I sought the biaxial strain in the (001) plane at which the mean nearest-neighbour distance of ZrSnPb2O6 (I4mm) comes to 2.1700 Å with a tolerance of 0.0007 Å, running PBE calculations in CP2K at several settings. The available data are limited to the settings -0.5, 0, +0.5 and +1 %.

The run at +0.5 %, with which I began, gives 2.1787 Å.

The search has so far produced a value that is too high. As stretching a crystal usually moves its atoms apart, the setting to try next is -0.5 %. Its result is 2.1697 Å. This meets the target of 2.1700 Å within the tolerance, which concludes the search.